Which pressure puts the product of resistivity and mean free path of In (I4/mmm) where I want it

Using PBE in GPAW 26.7.0, I vary the pressure until the product of resistivity and mean free path of In (I4/mmm) is 6.98 ×10⁻¹⁶ Ω m² to within 0.03 ×10⁻¹⁶ Ω m². I can only run the calculations at 0, 1, 2, 3 and 4 GPa.

I started at 0 GPa and got 7.41 ×10⁻¹⁶ Ω m². My starting point was already at the end of the range, and the result there was too high. That leaves only one direction to go, so the next run was 2 GPa, which gave 7.00 ×10⁻¹⁶ Ω m². That matches 6.98 ×10⁻¹⁶ Ω m² within tolerance. Done.